Search for the strain along [110] under uniaxial stress that gives AlAs (zinc blende) a target minimum optical phonon frequency

At which strain along [110] under uniaxial stress does AlAs (zinc blende) have a minimum optical phonon frequency of 355.56 cm⁻¹? A deviation of up to 0.50 cm⁻¹ is accepted. The search uses PBEsol calculations run in VASP. No runs can be made at settings other than -3, -1.5, +1.5 and +3 %.

The first setting is +3 %. It yields 343.69 cm⁻¹. The first run used a setting at one end of the range. Its result was too low. Only settings on one side now remain. The next run uses +1.5 %. It gives 349.01 cm⁻¹.

The last two results define a straight line. It meets the target near -0.3 %. The next run is at -1.5 %, the nearest available setting, and gives 354.34 cm⁻¹. The direction was right. The step was too short. A run at -3 % follows and gives 355.48 cm⁻¹. This lies within the tolerance. The search ends after four runs.